Finding the strain along [001] under uniaxial stress for a target volume per atom in Al2In3Sb3As2 (Imm2)

This run series determines the strain along [001] under uniaxial stress at which the volume per atom of Al2In3Sb3As2 (Imm2) reaches 30.765 Å³, within 0.020 Å³. Each run is a PET-OMat-S calculation in UPET. Calculations are restricted to the settings -3, -2, -1 and 0 %.

The search starts at -1 %. The result is 30.959 Å³.

The value so far is too high. Since stretching a crystal usually gives it more volume, the next setting is taken from the side this points to. That setting is -3 %. It gives 30.761 Å³. This value lies within the tolerance. The search is complete after two runs.